For Al4As3P (P-43m), we need the strain along [001] under uniaxial stress at which its mean nearest-neighbour distance comes to 2.413 Å within 0.001 Å. We find it with r2SCAN runs in GPAW 26.7.0. We can run at -2, -1, 0, +1 and +2 % only.

Starting at 0 %, the calculation yields 2.418 Å.

So far the result is too high. Given that stretching a crystal usually moves its atoms apart, −2 % is the natural next step, and it gives 2.413 Å.

That is close enough to the target of 2.413 Å, and the search stops here.